Using MACE-MPA-0+D3(BJ) in MACE 0.3.16, I searched for the strain along [010] under uniaxial stress at which the calculated volume per atom of SiO2 (C2) equals 17.10 Å³ to within 0.01 Å³. Calculations can be carried out only at the following settings: -3, -2, -1 and 0 %.

I began at 0 % and obtained 17.21 Å³.

Given that stretching a crystal usually gives it more volume, and that the value so far was too high, the appropriate next setting was -2 %. At this setting I found 17.08 Å³.

The runs at -2 % and 0 % fall on either side of the target. I therefore tried -1 %, in between, and found 17.14 Å³.

For the adjacent settings -2 % and -1 %, the results enclose 17.10 Å³ but remain outside the tolerance. I found the closest agreement for -2 %, with 17.08 Å³. Linear interpolation between -2 % and -1 % suggests that the target corresponds to about -1.7 %.

Below, each of the runs described above appears in the order in which I performed it.

| strain (%) | volume per atom (Å³) |
|---|---|
| 0 | 17.21 |
| -2 | 17.08 |
| -1 | 17.14 |